The aim is to identify, among 14 crystals that contain yttrium, one with a formation energy of −0.870 eV/atom within 0.100 eV/atom, and to this end the candidates are calculated one at a time with PBE in VASP 6.6.1.

Already known for each candidate is the mean atomic mass, which the following table lists.

```json
[
  {"candidate": "YNbO4 (P2_1/c)", "mean atomic mass (u)": 41.0},
  {"candidate": "YHO2 (Pmn2_1)", "mean atomic mass (u)": 30.5},
  {"candidate": "LaYScAlO6 (R3)", "mean atomic mass (u)": 39.6},
  {"candidate": "Y2Sc3AlN6 (Cm)", "mean atomic mass (u)": 35.3},
  {"candidate": "Y2Ga8Ni (P4/mmm)", "mean atomic mass (u)": 72.2},
  {"candidate": "YSc2Al2As5 (R3m)", "mean atomic mass (u)": 60.7},
  {"candidate": "Y3In2BN6 (P4mm)", "mean atomic mass (u)": 49.3},
  {"candidate": "Y3Ni2Si3 (Cmcm)", "mean atomic mass (u)": 58.5},
  {"candidate": "YGa4Ni (Cmcm)", "mean atomic mass (u)": 71.1},
  {"candidate": "Y3Ti2AlO9 (P-3m1)", "mean atomic mass (u)": 35.6},
  {"candidate": "Y2Sc2AlN5 (R3m)", "mean atomic mass (u)": 36.5},
  {"candidate": "YFe2B2 (I4/mmm)", "mean atomic mass (u)": 44.4},
  {"candidate": "Y3NbO7 (Cmcm)", "mean atomic mass (u)": 42.9},
  {"candidate": "YSc2N3 (Pmmm)", "mean atomic mass (u)": 36.8}
]
```

For crystals that contain yttrium, earlier results indicate that a higher mean atomic mass mostly comes with a higher formation energy. This relation is used to direct the search. Starting with LaYScAlO6, the calculation gives a formation energy of −3.394 eV/atom. Since this is too low, a crystal with a higher mean atomic mass is taken next: YGa4Ni, with a mean atomic mass of 71.1 u, which gives −0.537 eV/atom. Because the value exceeds the target, YSc2Al2As5 is tried next, since its mean atomic mass of 60.7 u is lower. It returns −0.860 eV/atom. With this result, the crystal in question is identified as the one that was sought, after three runs in total.